An elastic constant C11 of 125.38 GPa, within 10.00 GPa, is the target of this search among 15 crystals of space group R3m that contain nitrogen. For each candidate, the elastic constant C11 is obtained from a separate MACE-MPA-0 calculation in MACE.

For each candidate, the formation energy obtained in earlier calculations is shown below.

| candidate | formation energy (eV/atom) |
|---|---|
| Hf2V2N3 | -1.252 |
| CaPCN | -0.459 |
| AlB3P2N2 | -0.509 |
| Ga5AsP3N | -0.294 |
| AlGa4N5 | -0.708 |
| Ti3NbCN3 | -1.422 |
| AlGa7As6N2 | -0.234 |
| CuTeCN | 0.244 |
| In5As2P2N | -0.073 |
| In8As4P3N | -0.138 |
| HfTi2V2N5 | -1.461 |
| Hf2NbCr2N5 | -1.088 |
| ScAlIn2N4 | -0.588 |
| AlGaPN | -0.458 |
| TiCrSiN | -0.721 |

Earlier results for crystals of space group R3m that contain nitrogen show that those with a higher formation energy mostly have a lower elastic constant C11. This is used to guide the choice of candidates. For In5As2P2N, the first candidate, the calculated elastic constant C11 is 102.58 GPa. This result is below the target, so a crystal with a lower formation energy is taken next: In8As4P3N, whose formation energy is -0.138 eV/atom. It gives 98.31 GPa. Contrary to expectation, In8As4P3N gives a value further from the target. This indicates that the formation energy is not all that counts, and further candidates are considered. A lower formation energy is sought in the next candidate because the last result lies below the target. This leads to AlGa7As6N2, with -0.234 eV/atom, which gives 97.31 GPa. The result for AlGa7As6N2 moved away from the target, contrary to the rule of thumb, which shows that the formation energy is not the only factor. The search is continued. A lower formation energy is sought in the next candidate because the last result lies below the target. This leads to Ga5AsP3N, with -0.294 eV/atom, which gives 121.00 GPa. The search ends here, since this crystal reaches the target of 125.38 GPa within the tolerance after four runs.